## Search among crystals of three elements for a target electronic permittivity

Which of 14 crystals of three elements has an electronic permittivity of 3.57, within 0.30? The electronic permittivity is calculated with PBE in Quantum ESPRESSO, one candidate at a time. Earlier calculations give the band gap for each candidate, as follows.

\begin{tabular}{lr}
\hline
candidate & band gap (eV) \\
\hline
MgBe2P2 (P-3m1) & 0.68 \\
Si3Ge3N8 (P-6) & 3.02 \\
BaClF (P4/nmm) & 5.44 \\
TaAgO3 (P4/mbm) & 1.76 \\
KHF2 (I4/mcm) & 6.93 \\
KNaCl2 (P-3m1) & 4.91 \\
RbCaF3 (cubic perovskite) & 6.41 \\
Cs2BrCl (R-3m) & 4.44 \\
YAl3N4 (Cmmm) & 1.78 \\
NaScF4 (R-3m) & 6.16 \\
Rb3BrCl2 (P-3m1) & 4.45 \\
Sr3PbF8 (Pm-3m) & 5.25 \\
Na2MoO4 (spinel) & 4.36 \\
PbTiO3 (cubic perovskite) & 1.68 \\
\hline
\end{tabular}

Earlier results for crystals of three elements show that a larger band gap mostly goes with a lower electronic permittivity. This guides the choice of candidates.

The first candidate is YAl3N4, with an electronic permittivity of 6.84. The value lies above the target, so Na2MoO4 is chosen for its larger band gap, 4.36 eV. It yields 2.86. The value falls short of the target, so the next candidate has a smaller band gap. Si3Ge3N8, at 3.02 eV, gives 4.70. The three runs ended without a result for 3.57. No untried candidate has a band gap between 3.02 eV and 4.36 eV, the range in which the results and the search rule place the wanted crystal. The closest was Na2MoO4, with 2.86.